Finding the biaxial strain in the (0001) plane that gives Al3Cu2 (P-3m1) a target Drude plasma energy

This search looks for the biaxial strain in the (0001) plane that brings the Drude plasma energy of Al3Cu2 (P-3m1) to 6.33 eV, to within 0.01 eV, using PBEsol calculations in the unnamed plane-wave code. Only the settings -2, -1, 0, +1 and +2 % are supported for runs.

A first calculation at 0 % gives 6.17 eV. Too low, but a single run cannot show which way to move. The second run, at −2 %, yields 6.34 eV. With this result inside the tolerance, the workflow finishes after two runs.